At what biaxial strain in the (001) plane does LiGdSO (P4/nmm) reach a mean nearest-neighbour distance of 2.3521 Å, to within 0.0007 Å? To find out, we run MACE-MPA-0 calculations in MACE at several settings. The set of settings that can be run is fixed to -1, -0.5, 0, +0.5 and +1 %.

At 0 %, the first calculation comes out at 2.3451 Å. The result so far is too low. Since stretching a crystal usually moves its atoms apart, the next run moves to +0.5 %, which gives 2.3486 Å. Going by a straight line through the two latest results, the target should be at roughly +1.00 %. So we take +1 %, the nearest available, and obtain 2.3522 Å. Since the value is within the tolerance, the workflow stops at this point.